At which biaxial strain in the (001) plane does the strain normal to the plane of MnO2 (Pnma) reach −3.23 %, within 0.40 %? We answer this with SevenNet-l3i5 calculations in SevenNet 0.13.0. The settings available for the runs are -3, -1.5, +1.5 and +3 %, and no others.

At +1.5 %, the first result is −1.71 %. Because a crystal that is stretched in a plane usually gets thinner across it and the current value is too high, the next setting to try is +3 %. This yields −3.12 %. That is within the tolerance, and the search ends after two runs.